### Finding the pressure that gives Ta5NbN6 (Cm) the wanted lattice parameter c

Here the target is a lattice parameter c of 5.23 Å for Ta5NbN6 (Cm), within 0.01 Å, and the quantity we vary is the pressure. Calculations are done with PET-MAD-S 1.6 in UPET. Keep in mind that calculations are available only at 0, 5, 10 and 20 GPa, so the answer has to be one of these settings.

Starting at 20 GPa, we find 5.11 Å.

So far the result is too low. Recall that pressure usually shortens the lattice parameters. Following that, we try 5 GPa next and obtain 5.20 Å.

The linear estimate through the last two runs is about 0.0 GPa. At 0 GPa, the nearest setting available, the result is 5.23 Å.

That is close enough to the target of 5.23 Å, and the search ends after three runs.